Among 13 crystals that contain sodium, I want one whose volume per atom is 10.04 Å³, within 0.60 Å³. I run SevenNet-l3i5 in SevenNet, one candidate after another.

The mean atomic mass is known in advance for all candidates:

| candidate | structure | mean atomic mass (u) |
|---|---|---|
| Na2HgO2 | I4/mmm | 56 |
| KNaTa2O6 | Pmm2 | 52 |
| NaLi2F3 | P-3m1 | 16 |
| CsNa2Bi | Heusler | 97 |
| Na3SbO3 | I-43m | 34 |
| NaNiO2 | C2/m | 28 |
| NaScO2 | I4_1/amd | 25 |
| Na2V2S3O3 | R3m | 29 |
| NaNb2HO6 | R3 | 31 |
| Na3As | P6_3/mmc | 36 |
| NaNb2CuO6 | R3 | 37 |
| NaBiBr2F2 | P4mm | 72 |
| NaLi2Sb | Heusler | 40 |

Previous results for crystals that contain sodium link mean atomic mass and volume per atom. Those with a higher mean atomic mass mostly have a larger volume per atom, and I choose on that basis.

Starting with Na3As: 25.44 Å³.

Too high. Moving to a lower mean atomic mass, the next choice is NaLi2F3 (16 u), which yields 9.92 Å³.

This crystal fits, which ends the search.